The pressure required for a prescribed density in GaCuO2 (R-3m)

At which pressure does GaCuO2 (R-3m) attain a density of 6.63 g/cm³ within 0.02 g/cm³? I address this question with PBEsol in VASP 6.6.1. Calculations were feasible at 0, 2.5, 5, 7.5 and 10 GPa and at no other setting.

A first calculation at 0 GPa results in 6.27 g/cm³. At this point my result was too low. It is known that pressure raises the density, so the next setting I chose was 2.5 GPa, and it yielded 6.37 g/cm³. A straight line through the last two runs reaches the target at about 9.0 GPa. The nearest available setting is 10 GPa, which gives 6.63 g/cm³. This is close enough to 6.63 g/cm³ to meet the tolerance, and I stopped there.